**Search over strain along [001] under uniaxial stress for a target transverse strain in FeSn2 (I4/mcm)**

For FeSn2 (I4/mcm), the strain along [001] under uniaxial stress is adjusted until the transverse strain comes to 0.21 %, within 0.04 %. The transverse strain is calculated with PBEsol in VASP. Runs are available only at -2, -1, +1 and +2 %.

Starting at +1 %, the calculation gives -0.18 %. So far the result is too low. Because a crystal that is stretched in one direction usually shrinks across it, the search moved to -1 %. That run gave 0.19 %. This is within the tolerance of the target, so the search stops.